### Finding the biaxial strain in the (0001) plane that gives NaLiS2 (P6_3/mmc) the wanted minimum direct gap

The question here is at which biaxial strain in the (0001) plane the minimum direct gap of NaLiS2 (P6_3/mmc) reaches 0.86 eV, within 0.01 eV. I answer it with calculations using PBE in CP2K. For reference, the settings that can be run are 0, +0.75, +1.5 and +2.25 %. Values in between cannot be computed directly.

First run: at +0.75 %, the value is 0.92 eV. This is above the target. To see how the value responds, I run at +1.5 % as well and get 0.96 eV. From the last two runs, a linear estimate gives −0.38 %. The closest setting available is 0 %, and it gives 0.87 eV. The result is within the tolerance, so no further runs are needed. The search took three runs in total.